Target: a minimum direct gap of 1.965 eV, within 0.030 eV, among 8 crystals that contain oxygen. Each candidate is calculated in turn using SOGGA in VASP 6.6.1.

Below is the formation energy of each candidate, taken from earlier calculations.

```
candidate           formation energy (eV/atom)
CaCdO2 (P4/nmm)                        -2.0283
MgBi2O6 (P4_2/mnm)                     -1.3202
LaLuO3 (P-6m2)                         -3.2412
MgCdO2 (P4/nmm)                        -1.8041
LaYO3 (P-6m2)                          -3.2816
BaTiO3 (P4mm)                          -3.2060
LaScO3 (P-6m2)                         -3.2210
BeO (P4_2/mnm)                         -2.7288
```

Earlier results suggest that, within crystals that contain oxygen, the minimum direct gap is mostly smaller where the formation energy is higher. This informs the next choice.

Candidate one is LaYO3: 2.038 eV. That is too high. The next candidate has a higher formation energy: LaLuO3 (-3.2412 eV/atom), which gives 1.975 eV. The result is close enough to the target, and the search among crystals stops here.